At which pressure does the volume per atom of Al2Au (antifluorite) come to 18.12 Å³, within 0.09 Å³? Calculations with MS2 in GPAW 26.7.0 answer this. Runs are available only at the following settings: 0, 4, 8, 12 and 16 GPa.

At 12 GPa, the starting point, the result is 16.66 Å³. The value so far is too low. Since pressure lowers the volume per atom, the next setting to try is 8 GPa, and it gives 17.08 Å³. The last two runs, joined by a straight line, give an estimate of about -1.9 GPa. The next run therefore goes to 0 GPa, the nearest available setting, giving 18.14 Å³. The run at 0 GPa, with 18.14 Å³, meets the target. The search needed three runs.